Calculations with r2SCAN+rVV10 in VASP are used to find the biaxial strain in the (0001) plane at which AlN (wurtzite) attains a mean nearest-neighbour distance of 1.9033 Å, to within 0.0020 Å. Calculations are available only at the settings -2, -1, 0, +1 and +2 %.

The opening run is made at −2 % and gives 1.8621 Å. The value obtained so far is too low. Since stretching a crystal usually moves its atoms apart, the next run uses 0 %, which gives 1.8850 Å. Following a straight line through the two latest results leads to about +1.6 %. The nearest setting, +2 %, produces 1.9026 Å. This is within the tolerance, and the search ends after three runs.